## Solution: choosing the biaxial strain in the (0001) plane that gives AlCuO2 (R-3m) its wanted birefringence

Question: which biaxial strain in the (0001) plane gives AlCuO2 (R-3m) a birefringence of -0.3467, within 0.0010? It is answered by runs with PBEsol in VASP. At settings other than -1.6, -0.8, 0 and +0.8 %, no runs are possible.

Starting at +0.8 %, the result is -0.3396. At the outermost setting the value was already too high. The remaining settings therefore all lie on one side, and -0.8 % comes next, giving -0.3536. From the last two runs, a linear estimate gives about -0.01 %. Of the settings available, 0 % is nearest: -0.3466. Here the result meets the target of -0.3467 within the tolerance, and the search is finished.